### Which of the crystals that contain vanadium has the density we need

I looked for one of 11 crystals that contain vanadium with a density of 5.056 g/cm³ within 0.300 g/cm³, calculating the candidates one by one with PBEsol in Quantum ESPRESSO 7.5. We already have the mean atomic mass for all of them, as listed here.

```
candidate         structure  mean atomic mass (u)
V2RuW               Heusler                  96.7
V6GeSn                P-6m2                  62.1
NbV3O8                 Cmmm                  31.1
VPbO3      cubic perovskite                  61.2
Nb2VN3                P-6m2                  46.5
LaYV2O8               I-4m2                  38.1
Ta5VN6                P-62m                  86.6
VWBC                   Amm2                  64.4
TaVH                     Cm                  77.6
VPt                  P4/mmm                 123.0
Ta3VSe10               Amm2                  98.8
```

Past results for crystals that contain vanadium show the mean atomic mass and density rising together for the most part, with a higher mean atomic mass generally meaning a higher density. That shaped the order of the search.

V2RuW was calculated first and gave a density of 11.811 g/cm³. Since the result is above the target, I picked Nb2VN3, whose mean atomic mass is lower, at 46.5 u. It came out at 7.761 g/cm³. That is too high, so the next candidate had a lower mean atomic mass: NbV3O8, at 31.1 u. It gave 5.079 g/cm³. So this is the crystal in question, and the search ended after three runs.